### Finding the pressure that gives LiNbO3 (R-3) a target lattice parameter a

We look for the pressure at which LiNbO3 (R-3) has a lattice parameter a of 5.072 Å, within 0.006 Å, and run PBEsol calculations in Quantum ESPRESSO to find it. The data set contains runs at 0, 4, 8 and 12 GPa only.

The first run, at 0 GPa, gives 5.195 Å. The value so far is too high. Since pressure usually shortens the lattice parameters, the search moves to 4 GPa, which gives 5.146 Å. The result approaches the target but stops short, so we push on to 12 GPa and get 5.069 Å. With this result inside the tolerance, the search is complete.

The table below lists every run described above, in the order we made them.

```
pressure (GPa)	a (Å)
0	5.195
4	5.146
12	5.069
```